The work function of Ac (fcc) as a function of thickness of a film with (110) faces

For Ac (fcc), we need the thickness of a film with (110) faces at which its work function comes to 2.712 eV within 0.001 eV. We find it with r2SCAN runs in VASP. We can run at 5.9, 7.8, 9.8 and 11.7 Å only.

We start at 11.7 Å and obtain 2.733 eV.

Since the opening run used a limiting setting and its value was too high, only one side is left to try. Running 7.8 Å next gives 2.713 eV. This lies within the tolerance of the target, so the search ends after two runs.